Which biaxial strain in the (001) plane puts the minimum direct gap of GaInO3 (C2/m) where we want it

To find the biaxial strain in the (001) plane that brings the minimum direct gap of GaInO3 (C2/m) to 1.34 eV (within 0.04 eV), I ran a series of PBEsol calculations with VASP. The choice is limited to -3, -1.5, 0, +1.5 and +3 %, so any answer has to be one of those.

Starting at 0 %, the run gives 1.64 eV. Too high, but a single run doesn't show the trend. A second run at +1.5 % gives 1.43 eV. We moved toward the target but didn't reach it, so I continued to +3 %, which gives 1.21 eV. No setting hits the target. The neighbouring settings +1.5 % and +3 % give results on either side of 1.34 eV, but neither is within the tolerance. The closer one is +1.5 %, with 1.43 eV. A straight line between the two results reaches 1.34 eV at about +2.1 %.